**Lattice parameter b of GaIn3Sb4 (Amm2) as a function of share of Sb replaced by P**

The aim is to set the share of Sb replaced by P so that GaIn3Sb4 (Amm2) reaches a lattice parameter b of 8.32 Å, to within 0.05 Å. Calculations with MACE-MPA-0 in MACE 0.3.16 are used for this. The available settings are 0, 25, 50, 75 and 100 %. No others can be run.

At 75 %, the starting point, the value is 8.48 Å.

The value is above the target. To find out which way to move, we add a run at 100 %. This gives 8.30 Å. That lies within the tolerance. The search is complete after two runs.